For Tb (hcp), which strain along [0001] under uniaxial stress brings the density to 9.03 g/cm³, within 0.01 g/cm³? We calculate it with PBEsol, using VASP 6.6.1. The available runs are at 0, +0.5, +1 and +1.5 % only.

Starting from 0 %, we obtain 9.08 g/cm³.

The current value is too high, and stretching a crystal usually lowers its density. So the next run uses +0.5 %. The result is 9.05 g/cm³.

The linear estimate from the last two runs is about +0.83 %. The nearest setting we can use is +1 %: 9.02 g/cm³.

That is within the tolerance, so the search stops here.